This exercise finds the pressure giving NaIn2AgS4 (C2/m) a mean nearest-neighbour distance of 2.6575 Å, within 0.0020 Å. All runs are PET-MAD-S 1.6+D3(BJ) calculations in UPET 0.3.1. The calculations can be set up for the following settings and no others: 0, 1, 2 and 3 GPa.

We start at 0 GPa and obtain 2.6727 Å. So far the result is too high. We know that pressure usually brings the atoms closer together. This points to 1 GPa as the next setting, which gives 2.6625 Å.

The step helped but was too small. At 2 GPa the result is 2.6528 Å. The search ends without a setting inside the tolerance. The results for 1 GPa and 2 GPa, which are neighbours, enclose the target of 2.6575 Å. Of these, 2 GPa comes closest with 2.6528 Å. Drawing a straight line between them gives about 1.5 GPa for the target.